### The formation energy of crystals that contain zirconium and a search for a target value

This search covers 13 crystals that contain zirconium. The target formation energy is -3.0303 eV/atom, with a tolerance of 0.1000 eV/atom. One candidate at a time is calculated with PBE, using VASP 6.6.1.

For each candidate, earlier calculations provide the volume per atom. The table collects these values.

```
candidate           volume per atom (Å³)
ZrTi2VSi4 (Pmm2)                    15.5
Zr2HfCN2 (Immm)                     12.3
Ca2ZrSnO6 (P4/mmm)                  13.8
Zr6NbGeO16 (C2)                     11.4
SrZr2PbO6 (P4mm)                    14.8
BaCaZr2O6 (I-42m)                   14.3
SrZrAg2Se4 (Cmm2)                   25.9
BaZrO2 (R3m)                        21.0
ZrCu (Cm)                           17.6
Sc8Zr3Fe4 (Fm-3m)                   19.1
Zr2HfW3N6 (P3)                      11.8
SrZrTiPbO6 (Pm)                     13.9
ZrHgSbN (P3m1)                      27.0
```

Earlier results for crystals that contain zirconium show a pattern. Those with a larger volume per atom mostly have a higher formation energy. This guides our choice among them.

We start with ZrHgSbN. The calculation gives 0.1757 eV/atom. The value is too high. We therefore choose a crystal with a smaller volume per atom. That crystal is SrZrTiPbO6, with 13.9 Å³. It gives -2.8133 eV/atom. By a straight line through the last two results, the target lies near a volume per atom of 12.9 Å³. We take Zr2HfCN2, whose volume per atom of 12.3 Å³ is closest among those left. It gives -1.5432 eV/atom. The result for Zr2HfCN2 moved away from the target. This goes against the rule of thumb. So the volume per atom is not all that counts. The search goes on. Since the result is too high, the next candidate has a smaller volume per atom. It is Zr6NbGeO16, whose volume per atom is 11.4 Å³. The calculation gives -3.0683 eV/atom. This is within the tolerance of the target. This crystal is the one we were looking for.